### Finding the biaxial strain in the (001) plane that gives W4Se3S5 (Pm) the wanted effective hole mass

The aim was to find the biaxial strain in the (001) plane at which W4Se3S5 (Pm) has an effective hole mass of 0.660 mₑ, to within 0.007 mₑ, using PBE+D3(BJ) calculations in GPAW. Calculations are available only at 0, +1, +2 and +3 %, so the answer is limited to these settings.

A first calculation at +1 % yields 0.676 mₑ. Since the value is too high and one run cannot tell which way to go, we checked +3 % as well and found 0.613 mₑ.

Between +1 % and +3 % the value passes the target, so +2 % is chosen next. The result is 0.641 mₑ. None of the available settings gives a result within the tolerance of the target. The target, 0.660 mₑ, sits between the results at the adjacent settings +1 % and +2 %. The closer one is +1 %, at 0.676 mₑ, and linear interpolation places the target at roughly +1.5 %.

The table below lists all runs described above, in the order in which they were made.

| strain (%) | hole mass (mₑ) |
|---|---|
| 1 | 0.676 |
| 3 | 0.613 |
| 2 | 0.641 |